## Screening of sheets that contain aluminium for a target in-plane Young's modulus

It is to be found which of 9 sheets that contain aluminium reaches an in-plane Young's modulus of 150 N/m to within 2 N/m. For this, SevenNet-l3i5 calculations in SevenNet 0.13.0 are run on one candidate at a time. Values of mean nearest-neighbour distance from earlier calculations are given below for each candidate.

```
candidate  mean nearest-neighbour distance (Å)
AlN                                     1.8177
AlB3N4                                  1.5010
Al3BN4                                  1.6243
MgAl2S4                                 2.2742
BeAl2S4                                 2.2522
AlBN2                                   1.5346
Al2BN3                                  1.5773
AlB2N3                                  1.5229
CaAl2S4                                 2.3094
```

For sheets that contain aluminium, it is known from earlier results that a larger mean nearest-neighbour distance mostly goes with a lower in-plane Young's modulus. Candidates are chosen with this in mind. A first calculation was made for Al3BN4, giving 127 N/m. Since the result was too low, AlB3N4 was chosen next for its smaller mean nearest-neighbour distance of 1.5010 Å. A value of 178 N/m was obtained. According to a straight line through the last two results, a mean nearest-neighbour distance of about 1.5687 Å is needed. The nearest remaining candidate, Al2BN3 (1.5773 Å), gave 151 N/m. The target of 150 N/m is met by this crystal, so the search is ended here.